This section seeks, among 11 crystals of space group I4/mmm, a crystal whose formation energy equals −0.2667 eV/atom to within 0.0400 eV/atom, with each candidate calculated in turn using MACE-MPA-0 as implemented in MACE.

Previous calculations supply the mean nearest-neighbour distance of all candidates considered here, which are listed in the following table.

| candidate | mean nearest-neighbour distance (Å) |
|---|---|
| MoPb2 | 3.013 |
| Sc2Al4FeGe2 | 2.569 |
| SnBi4 | 3.366 |
| ZrTiNb2O8 | 2.164 |
| Ni5Cu3 | 2.510 |
| Lu5YAl2N2 | 2.517 |
| Al4Ga | 2.853 |
| La2As | 3.135 |
| TaAs2 | 2.769 |
| SrCo2As2 | 2.520 |
| ZnPb3 | 3.429 |

The choice of candidates is guided by earlier results for crystals of space group I4/mmm, in which the formation energy is mostly higher where the mean nearest-neighbour distance is larger.

1. For the first candidate, SrCo2As2, the result is −0.6164 eV/atom.
2. Because the value is below the target, TaAs2 is tried next, since its mean nearest-neighbour distance of 2.769 Å is larger. It returns −0.2436 eV/atom.

This crystal is therefore the one that was sought, and the search ends here.